Setting the transverse strain of Al2GaInP4 (Pm) through the strain along [010] under uniaxial stress

The task is to find the strain along [010] under uniaxial stress at which Al2GaInP4 (Pm) has a transverse strain of 0.211 %, within 0.040 %, using PBEsol in VASP. Calculations are available only at the following settings: -1.5, -0.75, +0.75 and +1.5 %.

A first run is made at −1.5 %. It gives 0.382 %. Because a crystal that is stretched in one direction usually shrinks across it and the value so far is too high, +0.75 % is the setting to try next. It gives −0.192 %.

The last two runs, joined by a straight line, meet the target at about −0.83 %. The run at −0.75 %, the nearest available, gives 0.191 %. With this value inside the tolerance, the search is complete after three runs.